Which of 14 films with (001) faces that contain oxygen has an ionisation energy of 6.70 eV, within 0.20 eV? The ionisation energy is calculated for one candidate at a time with PBEsol in SIESTA. The table below lists the mean nearest-neighbour distance of each candidate, taken from earlier calculations.

| candidate | crystal structure | film | mean nearest-neighbour distance (Å) |
|---|---|---|---|
| ScTaO4(001) | P2/c | 7.6 Å | 1.9206 |
| LiGaO2(001) | I4_1/amd | 10.7 Å | 1.9844 |
| CsClO4(001) | F-43m | 16.2 Å | 1.7778 |
| Ba2TiO4(001) | I4/mmm | 13.5 Å | 2.1890 |
| CsReO4(001) | I4_1/amd | 14.7 Å | 1.9556 |
| LaNbO4(001) | I4_1/a | 14.7 Å | 1.9638 |
| SnO2(001) | rutile | 6.4 Å | 2.0175 |
| ZrHfO4(001) | P2_1/c | 10.8 Å | 2.0100 |
| BaLaYHfO6(001) | – | 9 Å, Y at the surface | 2.1598 |
| BaLa2HfO6(001) | – | 9 Å, La at the surface | 2.1691 |
| BaLaHfBiO6(001) | – | 9 Å, Bi at the surface | 2.1651 |
| Ta2O5(001) | C2/c | 13.4 Å | 1.8772 |
| ZnO(001) | rock salt | 4.3 Å | 2.1068 |
| NaIO4(001) | I4_1/a | 11.7 Å | 1.9436 |

Earlier results for films with (001) faces that contain oxygen show that those with a larger mean nearest-neighbour distance mostly have a lower ionisation energy. This guides the choice of candidates.

A first calculation, for NaIO4(001), yields an ionisation energy of 7.92 eV. Too high. Moving to a larger mean nearest-neighbour distance, the next choice is ZrHfO4(001) (2.0100 Å), which yields 6.47 eV. Next is LiGaO2(001), with a mean nearest-neighbour distance of 1.9844 Å, closest among the remaining candidates to the estimate of 1.9995 Å from a straight line through the last two results. It gives 5.66 eV. With LiGaO2(001), the result moved away from the target, so factors other than the mean nearest-neighbour distance play a part. The search goes on. Since the result is too low, the next candidate has a smaller mean nearest-neighbour distance. CsReO4(001), with 1.9556 Å, gives 7.10 eV. Linear estimate from the last two results: a mean nearest-neighbour distance of about 1.9636 Å. Nearest among those left is LaNbO4(001) with 1.9638 Å. Its result is 6.71 eV. Since the result falls within the tolerance of the target, this crystal is the answer and the search ends.